Biaxial strain in the (001) plane required for a given minimum direct gap in Bi2SeO5 (Aem2)

Calculations (PBE+D3(BJ), the unnamed code) are used to find at which biaxial strain in the (001) plane the minimum direct gap of Bi2SeO5 (Aem2) equals 3.06 eV, to within 0.01 eV. No settings other than -0.8, 0, +0.8 and +1.6 % can be run.

Run 1, at +0.8 %: 3.00 eV. Below target. To learn the direction, +1.6 % is tried next: 3.06 eV. This is within the tolerance, and the search ends.